**Matching a required minimum direct gap among crystals of three elements**

Calculations with HSE06@PBE in GPAW 26.7.0, made for one candidate at a time, are to find which of 12 crystals of three elements has a minimum direct gap of 1.31 eV, within 0.20 eV. The crystal structures had been relaxed beforehand with r2SCAN. The candidates and their known mean atomic masses are as follows.

| candidate | structure | mean atomic mass (u) |
|---|---|---|
| K3InF6 | Fm-3m | 34.61 |
| Cs2ZnBr4 | Pnma | 92.97 |
| Ga2TeS2 | I4_1md | 66.23 |
| AlInAs2 | R3m | 72.91 |
| Si2GeC3 | P6_3mc | 27.47 |
| Na2HgSe2 | I4/mmm | 80.90 |
| Zn5HgTe6 | P3m1 | 107.76 |
| CsSnF3 | R3c | 61.72 |
| ZrSiO4 | P2 | 30.55 |
| Si3GeO8 | C2/m | 23.74 |
| YNbO4 | Imm2 | 40.97 |
| AlBN2 | P-4m2 | 16.45 |

Earlier results for crystals of three elements show that those with a higher mean atomic mass mostly have a smaller minimum direct gap. This relation guides the choice among the candidates. For Si3GeO8, the first candidate, the calculated minimum direct gap is 6.06 eV. The result is too high. The next candidate therefore has a higher mean atomic mass: Cs2ZnBr4, at 92.97 u, which gives 5.06 eV. Too high a result calls for a higher mean atomic mass. The choice falls on Zn5HgTe6, whose mean atomic mass is 107.76 u, and it gives 1.22 eV. This crystal is therefore the one sought, and the search ends.